Band gap of AlAs (zinc blende) as a function of shear strain between [001] and [110]

This search varies the shear strain between [001] and [110] for AlAs (zinc blende). The target is a band gap of 1.66 eV, give or take 0.01 eV. The calculations use r2SCAN in the unnamed code. The runs are limited to 0, +1.5, +3 and +4.5 %.

First run: at 0 %, the value is 1.81 eV. The first run sat at the edge of the available settings. Its value came out too high. All remaining candidates lie on one side, and +1.5 % is next. It yields 1.74 eV. Drawing a straight line through the last two results gives about +3.2 %. The nearest setting we can use is +3 %. There the value is 1.66 eV. The result lies within the tolerance. No further runs are needed.

The runs appear below in the order in which they were carried out.

```
strain (%)  band gap (eV)
0                    1.81
1.5                  1.74
3                    1.66
```